# Finding the right biaxial strain in the (11-20) plane for a chosen mean nearest-neighbour distance in MgZn2Te3 (P3m1)

Calculations with PBEsol, run in VASP 6.6.1, are used here to find the biaxial strain in the (11-20) plane that brings the mean nearest-neighbour distance of MgZn2Te3 (P3m1) to 2.6331 Å within 0.0020 Å. Runs are possible at -1.6, -0.8, 0, +0.8 and +1.6 %, and at no other settings.

To begin with, a calculation at 0 % yields 2.6522 Å.

The result so far is too high, and physics points the way: stretching a crystal usually moves its atoms apart. Moving accordingly to −1.6 % gives 2.6332 Å. With that, the target of 2.6331 Å is met within the tolerance after two runs.